Among 12 crystals of space group I4/mcm, one with a formation energy of -1.40 eV/atom is wanted. Results within 0.10 eV/atom count as a match. The formation energy comes from SevenNet-0 calculations in SevenNet, done for one candidate after another.

The next table shows one value per candidate. It is the volume per atom, taken from earlier calculations.

| candidate | volume per atom (Å³) |
|---|---|
| YGaO3 | 11.260 |
| GaBiO3 | 11.837 |
| V2Co | 12.698 |
| Na2In | 32.382 |
| PbB2C2 | 12.691 |
| CaB2C2 | 10.701 |
| LuGaO3 | 10.916 |
| LaAlO3 | 11.133 |
| KTlF4 | 16.546 |
| Pd3Ge | 15.401 |
| AlAu2 | 18.645 |
| Nb2Ni | 15.891 |

Earlier results for crystals of space group I4/mcm show a trend. Those with a larger volume per atom mostly have a higher formation energy. We use this to guide the choice.

The first candidate is YGaO3. Its formation energy comes out as -2.63 eV/atom. The last result is below the target. So I looked for a larger volume per atom. Nb2Ni has a volume per atom of 15.891 Å³ and gives -0.20 eV/atom. Following a linear estimate, the target should lie at a volume per atom of about 13.604 Å³. No remaining crystal is closer to this than V2Co, at 12.698 Å³. Its result is -0.10 eV/atom. Against the rule of thumb, V2Co moved the result away from the target. This shows that the volume per atom is not all that counts. The search is not finished yet. Since the value is too high, the search moves to a smaller volume per atom. The next candidate is GaBiO3, with 11.837 Å³. It gives -1.46 eV/atom. The result lies within the tolerance. This crystal is the answer, found after four runs.